The aim here is to find the pressure at which SiO2 (I-42d) has a band gap of 6.375 eV, within 0.050 eV, using PBE+D3 calculations in GPAW. Before these calculations, all structures had been relaxed with r2SCAN. The workflow supports runs at the following settings only: 0, 2, 4 and 8 GPa.

A first calculation at 0 GPa returns 5.936 eV. With the first run at the limit of the range giving too low a value, the remaining settings all lie on one side of it. Of these, 2 GPa is taken next. The result is 6.229 eV. This moves towards the target without reaching it. Continuing in the same direction, 8 GPa gives 6.580 eV. A straight line through the last two runs reaches the target at about 4.5 GPa. The nearest available setting is 4 GPa, which gives 6.455 eV. The search ends without a match. Settings 2 GPa and 4 GPa are adjacent and bracket 6.375 eV, yet both results fall outside the tolerance. Of the two, 4 GPa comes closest with 6.455 eV, and linear interpolation places the target at roughly 3.3 GPa.